## Finding a crystal with a target ionisation energy among films with (001) faces

Using r2SCAN in the unnamed plane-wave code, we compute the ionisation energy of 9 films with (001) faces one by one until a candidate reaches 7.1 eV within 0.1 eV.

We list the mean nearest-neighbour distance of all candidates, taken from earlier calculations, in the table below.

```
candidate      crystal structure    film  mean nearest-neighbour distance (Å)
Ga2O3(001)                  C2/m   5.6 Å                                 1.83
PbSe(001)              rock salt   6.2 Å                                 2.79
MgTaNbO6(001)            P-42_1m   9.2 Å                                 1.88
Li9Bi2Sb(001)               Immm   7.0 Å                                 2.74
GaBiO3(001)                 Pcca   5.0 Å                                 2.03
RuS2(001)                   Pa-3   5.6 Å                                 2.20
BaTiS4(001)                 C2/c   5.6 Å                                 2.31
HfGeO4(001)               I4_1/a   8.0 Å                                 1.83
HfTe2(001)                 Fd-3m  14.1 Å                                 2.84
```

The choice of candidates follows a trend seen in earlier results for films with (001) faces. In these, a larger mean nearest-neighbour distance usually comes with a lower ionisation energy. HfTe2(001) comes first, with a calculated ionisation energy of 5.2 eV. The value falls short of the target. We therefore choose BaTiS4(001), whose mean nearest-neighbour distance is smaller at 2.31 Å, and obtain 5.4 eV. Since the result is too low, the next candidate has a smaller mean nearest-neighbour distance. Ga2O3(001) (1.83 Å) gives 7.1 eV. This makes it the crystal sought, and the search stops here.